## Selecting from crystals that contain bismuth by band gap

Among 11 crystals that contain bismuth, a crystal with a band gap of 3.15 eV, within 0.10 eV, was sought. Candidates were calculated one after another with AM05 in VASP. The structures used here had previously been relaxed with r2SCAN. Each candidate's mean atomic mass was available in advance and is shown in the table below.

```
candidate,structure,mean atomic mass (u)
CaBi2O6,Pmn2_1,62
AlBiAsP,R3m,85
MgZn3Bi2S,P4/mmm,96
GaPbBiTe4,I-4m2,142
ScBiO3,R3c,60
Ba2ScBiO6,Fm-3m,62
AlGa2Cd3Bi3Te3,Cm,126
Sr2NbBiO6,Amm2,57
LiBiTeO6,Imma,49
Li2AgBi,F-43m,83
CdBi2O6,Pmn2_1,70
```

In selecting candidates, I relied on the trend found earlier for crystals that contain bismuth: those with a higher mean atomic mass mostly showed a smaller band gap.

1. Starting with Sr2NbBiO6, the band gap was found to be 3.38 eV.
2. The result was too high. A candidate with a higher mean atomic mass was therefore chosen, Ba2ScBiO6 at 62 u, and it gave 1.83 eV.
3. This was too low, so a crystal with a lower mean atomic mass was tried next: ScBiO3, with a mean atomic mass of 60 u. It gave 3.14 eV.

This crystal therefore matched the target of 3.15 eV, and the search was complete after three runs.